Goal: a surface energy of 0.407 J/m², to within 0.030 J/m². The candidates are 12 films that contain strontium. PET-OMAD-S calculations in UPET are run for one at a time.

From earlier calculations, we already have the mean nearest-neighbour distance for each candidate:

```
candidate	crystal structure	film	mean nearest-neighbour distance (Å)
SrN2(100)	I4/mmm	13.5 Å	1.655
SrMg2Bi2(11-20)	P-3m1	7.3 Å	2.972
SrCaO4(100)	I422	4.9 Å	1.795
SrIn3(0001)	P6_3/mmc	5.0 Å	3.199
CsSrBr3(100)	Pnma	16.8 Å	3.077
SrPd2Ge2(100)	I4/mmm	8.7 Å	2.600
SrZnCdAs2(11-20)	P3m1	4.3 Å	2.621
SrSi(001)	Cmcm	4.1 Å	2.731
SrCl2(010)	Pnnm	16.6 Å	2.837
SrMg(110)	CsCl type	17.8 Å	3.494
SrIn2As2(11-20)	P6_3/mmc	8.6 Å	2.692
SrAu2As2(100)	P4/nmm	6.8 Å	2.705
```

A rule from earlier results applies to films that contain strontium. Those with a larger mean nearest-neighbour distance mostly have a lower surface energy. So the mean nearest-neighbour distance guides the choice.

Candidate one is SrIn2As2(11-20). Its calculated surface energy is 0.677 J/m². Above target, so the search turns to a larger mean nearest-neighbour distance. SrIn3(0001) has 3.199 Å and gives 0.557 J/m². The value is above the target. Next is SrMg(110), with a larger mean nearest-neighbour distance of 3.494 Å. It gives 0.398 J/m². This is within the tolerance. It is the crystal we were looking for.